A crystal with a prescribed maximum zone-centre phonon frequency without LO shift from among crystals of the NiAs type

The question here is which of 12 crystals of the NiAs type has a maximum zone-centre phonon frequency without LO shift of 285 cm⁻¹, to within 6 cm⁻¹. I calculated the maximum zone-centre phonon frequency without LO shift of the candidates one after another with r2SCAN, using GPAW.

From earlier calculations, I compiled the volume per atom of all candidates, as listed below.

| candidate | volume per atom (Å³) |
|---|---|
| PbTe | 35.25 |
| NiAs | 14.13 |
| CuSn | 18.65 |
| PdSe | 18.49 |
| BaS | 33.53 |
| NiSe | 15.23 |
| MoP | 14.49 |
| SiGe | 17.85 |
| TiGe | 17.87 |
| PdSn | 20.16 |
| TaGe | 16.77 |
| PdTe | 21.70 |

The choice of candidates was guided by earlier results for crystals of the NiAs type, in which a larger volume per atom was mostly accompanied by a lower maximum zone-centre phonon frequency without LO shift.

I began with NiSe and found a maximum zone-centre phonon frequency without LO shift of 215 cm⁻¹. That is too low. Moving to a smaller volume per atom, I calculated NiAs, whose volume per atom is 14.13 Å³, and found 285 cm⁻¹. This crystal is therefore the one I was looking for.